Selecting from crystals that contain sulfur by band gap

Goal: a band gap of 1.65 eV (tolerance 0.10 eV) among 11 crystals that contain sulfur. Method: HSE06@PBE in GPAW 26.7.0, one candidate per run. The geometries come from a prior relaxation with PBEsol. Below, each candidate is shown with its mean atomic mass, known in advance.

```
candidate          mean atomic mass (u)
Cd6Te3Se2S (Pm)                  103.94
CdS (NiAs type)                   72.23
ZnAlPS (R3m)                      38.85
BaNa2S2 (P-3m1)                   49.49
CdSnS2 (P3m1)                     73.81
Ag5SbS4 (Cmc2_1)                  78.94
Mg3Zn5SeS7 (P3m1)                 43.95
LaYAl2S6 (R32)                    47.41
KLuS2 (R-3m)                      69.55
ZrS2 (Pca2_1)                     51.78
MgS (rock salt)                   28.18
```

Earlier results for crystals that contain sulfur link the two properties: a higher mean atomic mass mostly means a smaller band gap. I pick the candidate accordingly.

1. My first calculation was for Cd6Te3Se2S. It gave 1.18 eV.
2. The result is below the target. Next came Ag5SbS4, with a lower mean atomic mass of 78.94 u, which gave 1.29 eV.
3. To bring the value up, I picked CdS, with a lower mean atomic mass (72.23 u), and got 1.65 eV.

With this result inside the tolerance, I have found the crystal, after three runs.